This search looks for the thickness of a film with (111) faces that brings the ionisation energy of Cu2O (Pn-3m) to 5.38 eV, within 0.02 eV, using vdW-DF-cx in VASP 6.6.1. Structures were relaxed beforehand with PBE. The settings open to us are limited to 5, 7.5, 10 and 12.5 Å.

Starting at 7.5 Å: 5.02 eV.

The result lies below the target, so a second run at 5 Å is needed to find the direction. It gives 5.39 eV.

This is within the tolerance, so the search ends.